Finding the strain along [110] under uniaxial stress at which Na6MnCl8 (Fm-3m) has the desired uniaxial stress

The aim is to find the strain along [110] under uniaxial stress at which the uniaxial stress of Na6MnCl8 (Fm-3m) comes to -0.489 GPa, within 0.090 GPa. Calculations with MACE-MPA-0 in MACE 0.3.16 are used for this. Only the settings -3, -1.5, +1.5 and +3 % are available for runs.

The search begins at +3 %, with a result of 0.786 GPa.

As more stretching needs more tensile stress, and the present result is too high, the setting -1.5 % lies on the appropriate side. Its run gives -0.439 GPa. This value meets the tolerance, and no further runs are needed.